### Selecting among crystals that contain tungsten by density

Which of 14 crystals that contain tungsten has a density of 6.250 g/cm³, within 0.400 g/cm³? To answer this, the density is calculated with PBEsol in Quantum ESPRESSO for one candidate after another. The known mean atomic mass of all candidates is listed below.

```
candidate                 mean atomic mass (u)
TaWN2 (P4/mmm)                              98
ZrTi2WC4 (R-3m)                             52
TiAl3WSn (Fdd2)                             72
Zr4WC5 (R-3m)                               61
Li4WO4 (I4/m)                               31
W3Mo (Cmcm)                                162
V3WO8 (C2/m)                                39
ReW2 (Fmmm)                                185
Ir3WO8 (R-3)                                74
NbW2Mo2 (Fmm2)                             130
Nb6W (Fmmm)                                106
Ti3Cu5IrW (Amm2)                            84
TiW2 (CdI2 type)                           139
CuWO3 (cubic perovskite)                    59
```

Earlier results for crystals that contain tungsten show that those with a higher mean atomic mass mostly have a higher density. This guides the choice of candidates. We start with Ti3Cu5IrW, which gives 10.361 g/cm³. This is too high, so the next candidate has a lower mean atomic mass: ZrTi2WC4, whose mean atomic mass is 52 u. It gives 8.171 g/cm³. The result is above the target. We therefore move to a crystal with a lower mean atomic mass, namely Li4WO4 (31 u), which gives 4.944 g/cm³. A linear estimate from the last two results places the target near a mean atomic mass of 39 u. The closest remaining candidate is V3WO8 (39 u), which gives 6.350 g/cm³. That value is close enough to 6.250 g/cm³, so this crystal is the one sought, found after four runs.